At which biaxial strain in the (0001) plane does the mean nearest-neighbour distance of ZrPCl (P3m1) equal 2.592 Å, within 0.002 Å? PBE+D3(BJ) calculations in VASP are used to answer this. Runs are available at -2.4, -1.2, 0, +1.2 and +2.4 % and at no intermediate or further settings.

The run at +1.2 % is the first and gives 2.584 Å.

Because stretching a crystal usually moves its atoms apart, a value that is too low indicates which side to search. The next setting was +2.4 %, and the result was 2.593 Å.

This meets the target: at +2.4 %, the value is 2.593 Å.